At what strain along [0001] under uniaxial stress does Cd4TeSeS2 (P3m1) have a band gap of 1.45 eV, to within 0.01 eV? I find out with calculations in PySCF 2.15.1, using PBE0. Before these calculations I relaxed the crystal structures with a different method, PBEsol. Only the settings -3, -2, -1 and 0 % are open to calculation.

Beginning with 0 %, I get 1.33 eV. I began at an extreme setting, and the value came out too low. That leaves the settings on a single side, and of these I take -2 % next. The result is 1.45 eV. This meets the target of 1.45 eV within the tolerance, so no further run is needed.